# Crystals of space group I4mm that contain sulfur screened for mean nearest-neighbour distance

We look for a mean nearest-neighbour distance of 3.063 Å, within 0.030 Å, among 9 crystals of space group I4mm that contain sulfur. Each candidate gets its own PBE calculation in Quantum ESPRESSO 7.5.

The mean atomic mass is known for every candidate. It is given below:

| candidate | mean atomic mass (u) |
|---|---|
| RuMoS5 | 51.05 |
| HfWS5 | 74.66 |
| SnPb2TeS2 | 120.80 |
| VMoS5 | 43.88 |
| ZnPb2TeS2 | 111.92 |
| Hg5Te2SeS2 | 140.12 |
| Pb5Te2SeS2 | 143.43 |
| HgPb2TeS2 | 134.45 |
| Pb5Te3SeS | 152.98 |

Earlier work on crystals of space group I4mm that contain sulfur links mean atomic mass to mean nearest-neighbour distance. A higher mean atomic mass mostly comes with a larger mean nearest-neighbour distance. The choice of candidates follows this.

The search begins with SnPb2TeS2. The result is 2.858 Å.

Since the result is too low, the next choice is Pb5Te2SeS2, with a higher mean atomic mass of 143.43 u. The calculation gives 2.947 Å.

The result is below the target, so we pick a crystal with a higher mean atomic mass. This is Pb5Te3SeS, with 152.98 u. It yields 3.076 Å.

This crystal meets the target. No further candidates are needed.